The task is to find, among 9 films that contain tellurium, one whose electron affinity equals 3.93 eV within 0.03 eV. Calculations with PBE in CP2K 2026.2 are done one candidate at a time. The geometries were not relaxed with the same method. They had been relaxed with PBEsol in advance. The table below gives the band gap of each candidate, taken from earlier calculations.

```json
[
  {"candidate": "Ge4Sn2Te3Se3(010)", "crystal structure": "Cm", "film": "12.5 Å", "band gap (eV)": 0.45},
  {"candidate": "GaAuTe2(11-20)", "crystal structure": "R3m", "film": "8.9 Å", "band gap (eV)": 0.51},
  {"candidate": "Zn5Te4Se(100)", "crystal structure": "I-4", "film": "9.5 Å", "band gap (eV)": 1.37},
  {"candidate": "Zn2Te3O8(001)", "crystal structure": "C2/c", "film": "11.5 Å", "band gap (eV)": 3.26},
  {"candidate": "TaBiTe4(100)", "crystal structure": "Pmn2_1", "film": "7.7 Å", "band gap (eV)": 0.53},
  {"candidate": "Zn2TeS(11-20)", "crystal structure": "R3m", "film": "8.1 Å", "band gap (eV)": 1.91},
  {"candidate": "Pb3Te2Se(10-10)", "crystal structure": "P-3m1", "film": "15.5 Å", "band gap (eV)": 0.48},
  {"candidate": "GaCuTeSe(010)", "crystal structure": "Cc", "film": "8.2 Å", "band gap (eV)": 1.02},
  {"candidate": "Sn4Pb2Te3Se3(110)", "crystal structure": "P2/m", "film": "7.6 Å", "band gap (eV)": 0.51}
]
```

We draw on earlier results for films that contain tellurium. In these, a larger band gap usually comes with a smaller electron affinity. The search is guided accordingly.

The first candidate is TaBiTe4(100). Its electron affinity comes out as 4.26 eV. The result lies above the target. We therefore turn to a crystal with a larger band gap: GaCuTeSe(010), at 1.02 eV. Its value is 3.92 eV. This is the crystal we were looking for.